Which biaxial strain in the (001) plane gives Sr3HfTiO7 (I4mm) a band gap of 4.24 eV, within 0.01 eV, is the question here, and calculations with PBE0 in VASP 6.6.1 settle it. Before these calculations, the crystal structures had been relaxed with r2SCAN. Runs are available at -2.4, -1.2, 0, +1.2 and +2.4 % and at no other settings.

The first run, at 0 %, gives 4.09 eV. We need a second point to find the direction, as the result is too low. At −1.2 %, the calculation yields 4.16 eV. The two most recent runs define a straight line that meets the target at about −2.6 %. The run at −2.4 %, the nearest available setting, gives 4.23 eV. With this result inside the tolerance, the search concludes.